Goal: find the biaxial strain in the (100) plane at which Zn3CuSn2 (Pmm2) has a volume per atom of 19.090 Å³, within 0.030 Å³. We use PBEsol calculations in VASP. The data set covers 0, +0.5, +1 and +1.5 % and no other settings.

The search begins at 0 %, with a result of 18.732 Å³. The current value is too low. The next setting is +1 %, because stretching a crystal usually gives it more volume. The result is 18.999 Å³. A linear estimate places the target at about +1.34 %. So the next run is at +1.5 %, which gives 19.145 Å³. The search ends without a match. The target, 19.090 Å³, falls between the results for +1 % and +1.5 %. These are neighbouring settings, but neither is close enough. +1.5 % comes closest, at 19.145 Å³. Linear interpolation puts the target near +1.31 %.